Using GFN1-xTB in tblite 0.8.0, we search for the strain along [001] under uniaxial stress that gives Si2GeN4 (P2_1/m) a minimum direct gap of 3.842 eV, within 0.006 eV. At settings other than -0.5, 0, +0.5 and +1 %, no runs could be done.

The search begins at 0 %, and the result there is 3.884 eV. This is too high, and one run does not show which way to go, so a second run is made at +1 %. It gives 3.792 eV.

From a straight line through the last two runs, the target should be reached near +0.46 %. The run at +0.5 %, the nearest available setting, gives 3.843 eV. This is within the tolerance, so the search ended after three runs.

The complete set of runs, in the order in which they were made, is shown in the table below.

| strain (%) | minimum direct gap (eV) |
|---|---|
| 0 | 3.884 |
| 1 | 3.792 |
| 0.5 | 3.843 |